Using PET-OMat-S in UPET, I search for the biaxial strain in the (001) plane that gives Al7As6P (Imm2) a strain normal to the plane of −1.0 %, with a tolerance of 0.1 %. Only the following settings can be used for a run: -1, -0.5, +0.5 and +1 %.

At −1 %, the first calculation yields 0.9 %. The value so far is too high. Since a crystal that is stretched in a plane usually gets thinner across it, I moved to −0.5 %, which gave 0.5 %. The straight line through the last two results crosses the target at about +1.38 %. At the nearest setting, +1 %, I get −1.0 %. That is within the tolerance, so the search stops here.